I tried to determine the biaxial strain in the (001) plane at which TiB (Pnma) reaches a density of 4.56 g/cm³, allowing a deviation of 0.01 g/cm³. All runs were done with PBEsol in GPAW 26.7.0. My calculations are limited to the settings -1.6, -0.8, 0, +0.8 and +1.6 %.

The first calculation was at 0 %, and the result was 4.68 g/cm³. The value so far was too high. Since stretching a crystal usually lowers its density, I moved to +0.8 %, which gave 4.62 g/cm³. Using the last two runs for a linear estimate, I expected the target at roughly +1.60 %. At +1.6 %, the closest setting I had, the result was 4.56 g/cm³. Because this result is within the tolerance of the target, I did not need any further runs.